A density of 5.0 g/cm³, within 0.2 g/cm³, was sought among 11 crystals that contain boron by calculating one candidate at a time with PBEsol in GPAW 26.7.0. Each candidate's mean atomic mass, known beforehand, is shown below.

| candidate | structure | mean atomic mass (u) |
|---|---|---|
| GaAg2BTe3Se | P1 | 95 |
| CaBAs | C2/m | 42 |
| In7BAs8 | Pmm2 | 88 |
| WB2 | P6/mmm | 68 |
| YB6 | Pm-3m | 22 |
| LiAgB2H8 | P3m1 | 12 |
| AlB2AsP2 | I-4m2 | 31 |
| B2SbP | P-4m2 | 44 |
| HfB12 | Fm-3m | 24 |
| TaMnB4 | R3m | 47 |
| FeCoB | Ima2 | 42 |

In the search, use was made of the tendency, seen in earlier results for crystals that contain boron, of a higher mean atomic mass to go mostly with a higher density. The first candidate is WB2, whose density was calculated as 13.1 g/cm³. As the value exceeded the target, LiAgB2H8, whose mean atomic mass is lower at 12 u, was calculated next and gave 2.1 g/cm³. The two most recent results, joined by a straight line, point to a mean atomic mass of roughly 27 u. HfB12, with 24 u, is the nearest remaining candidate, and its calculation gave 5.2 g/cm³. This crystal was therefore identified as the one sought, after three runs.